This section seeks the biaxial strain in the (0001) plane that brings the band gap of GaAlN2 (P3m1) to 2.190 eV, within 0.010 eV. The calculations are done with PBE+D3(BJ) in CP2K. Relaxed structures were taken from a prior step with PBE. Only the settings -3, -1.5, 0, +1.5 and +3 % were available for the runs.

The first run, at -1.5 %, gives 2.451 eV. The value is too high. Which way to move is not yet known from one run, so +1.5 % is tried next and gives 2.336 eV. The last step went the right way but not far enough, so the next run is at +3 %, further on. It gives 2.192 eV. With this value inside the tolerance, the search is complete after three runs.